We want the share of Nb replaced by Ti at which Nb3Al8 (C2/m) has a volume per atom of 16.082 Å³, to within 0.010 Å³, and we find it with PBE calculations in VASP. Runs are possible at 0, 33.3, 66.7 and 100 %, and at no other settings.

To begin with, a run at 0 % gives 16.204 Å³. The opening run sat at one end of the range of settings, and its value was too high. With only one direction left to explore, we move to 33.3 %, which produces 16.181 Å³.

This is closer, but not there yet. The next run goes further, to 66.7 %, and gives 16.112 Å³. That was a step the right way, but not a big enough one. At 100 %, further along, the result is 16.063 Å³. The search ends without a match. Settings 66.7 % and 100 % sit next to each other and bracket the target of 16.082 Å³, but both results miss it by more than the tolerance. Of the two, 100 % comes closer, with 16.063 Å³. Drawing a straight line between them puts the target at roughly 87 %.